At which strain along [001] under uniaxial stress does the volume per atom of SiPb2Se4 (P2_1/c) reach 29.99 Å³, within 0.02 Å³? We answer this with r2SCAN calculations in VASP 6.6.1. Keep in mind that runs can be done at 0, +1, +2 and +3 % and nowhere in between.

The search begins at 0 %, which gives 29.88 Å³. The current value is too low. Since stretching a crystal usually gives it more volume, we choose +2 %, and the result is 30.04 Å³. A straight line through the last two runs reaches the target at about +1.4 %. The nearest available setting is +1 %, which gives 29.95 Å³. The target of 29.99 Å³ lies between the results for +1 % and +2 %, yet both miss the tolerance. We therefore report +1 %, the closer one, with 29.95 Å³. Drawing a line between the two results, we would reach the target near +1.4 %.